Among 12 crystals that contain magnesium, we look for one with a band gap of 1.1 eV, within 0.1 eV. We calculate candidates one by one with PW91 in GPAW 26.7.0. The structures come from an earlier relaxation with PBEsol. For each candidate, the table gives the known mean atomic mass.

```
candidate      structure  mean atomic mass (u)
MgZn2Hg          Heusler                  88.9
MgCdO2             P-4m2                  42.2
MgCu3O4             P3m1                  34.9
Mg4ZnCdAs4            Pm                  57.5
MgSnO2            P2_1/m                  43.8
Mg2HgSe2S          I-4m2                  73.2
MgTeH2O5            C2/c                  26.0
MgO          zinc blende                  20.2
Y2MgGeSb          Pmc2_1                  79.3
BaMg2PbSb           Pmm2                 103.0
Ba2Mg4Pb3Sb        P-4m2                 111.5
Li2MgC2O6            R-3                  14.4
```

Earlier results on crystals that contain magnesium point to a trend: where the mean atomic mass is higher, the band gap is mostly smaller. This trend guides the choice.

1. The first candidate is MgZn2Hg. It gives 0.0 eV.
2. The result falls short, so we pick Mg2HgSe2S, whose mean atomic mass is lower at 73.2 u. We obtain 1.2 eV.

With 1.2 eV, Mg2HgSe2S lies within the tolerance, and we stop.